**Target maximum atomic spin moment of Hf2MnAl2Mo (Amm2): search over biaxial strain in the (010) plane**

The maximum atomic spin moment of Hf2MnAl2Mo (Amm2) is to reach 2.60 μB, within 0.01 μB, by choice of the biaxial strain in the (010) plane. Runs use PBE in VASP. No settings other than -1, 0, +1 and +2 % are available for runs.

A first run at 0 % yields 2.48 μB. This is too low, and one run does not show which way to go. A second run at +1 % gives 2.54 μB. By a straight line through the last two runs, the target lies near +2.0 %. At +2 %, the nearest available setting, the result is 2.60 μB. The target is met at +2 % with 2.60 μB, after three runs.